**Finding the share of Si replaced by Ge that gives Mg2Si (antifluorite) a desired lattice parameter a**

We ask at which share of Si replaced by Ge the lattice parameter a of Mg2Si (antifluorite) reaches 6.332 Å, within 0.002 Å, and answer this with PET-OMAD-S calculations in UPET 0.3.1. Runs are available at 0, 25, 50, 75 and 100 % and at no other settings.

Our first calculation was done at 50 %. It yields 6.341 Å. The result is above the target, but from one run the direction to take is unclear. A run at 75 % gives 6.350 Å. The linear estimate based on the last two runs is about 25 %. Running at 25 %, the nearest setting on offer, gives 6.331 Å. The result falls within the tolerance, so this setting is the one we keep.